This search concerns Zr3HfO8 (Pmm2): which strain along [100] under uniaxial stress brings its uniaxial stress to 1.934 GPa, within 0.400 GPa? Each run is a calculation with PBEsol in VASP 6.6.1. The available settings are limited to -1.5, -0.75, +0.75 and +1.5 %, and no runs can be made at other values.

A first run is made at +1.5 %. It gives 3.487 GPa.

As more stretching needs more tensile stress, and the present result is too high, the setting +0.75 % lies on the appropriate side. Its run gives 1.772 GPa.

This value meets the tolerance, and no further runs are needed.